Calculations with SCAN in VASP are made one candidate at a time, to find which of 16 crystals that contain niobium has a density of 6.7 g/cm³, within 0.4 g/cm³.

The mean atomic mass of every candidate is already known and is listed below.

\begin{tabular}{lrr}
\hline
candidate & structure & mean atomic mass (u) \\
\hline
Ti2NbAl6 & C222 & 39 \\
NbSi2Sn2PbC2 & Pm & 77 \\
NbOF2 & P4/mmm & 37 \\
HfNbW2C4 & Pmm2 & 86 \\
Nb3WO8 & Immm & 49 \\
NbAs & I4\_1md & 84 \\
NbVCN & P3m1 & 42 \\
BaSrTiNbO6 & F-43m & 46 \\
NbGeAsO6 & P312 & 37 \\
KNbO3 & P4mm & 36 \\
TiNbW2C4 & Pmm2 & 70 \\
TaNbCN & Pmm2 & 75 \\
NbW & Cmme & 138 \\
KNaNb2O6 & Pmm2 & 34 \\
LaNbO4 & Cmmm & 49 \\
NbMoN2 & P-3m1 & 54 \\
\hline
\end{tabular}

Guided by earlier results for crystals that contain niobium, the search relies on the finding that those with a higher mean atomic mass mostly show a higher density.

A calculation for NbW opens the search and yields 13.8 g/cm³.

Above the target, then. Next in line is NbSi2Sn2PbC2, chosen for its lower mean atomic mass of 77 u, and it gives 6.9 g/cm³.

That matches the target of 6.7 g/cm³, so this crystal is the one sought.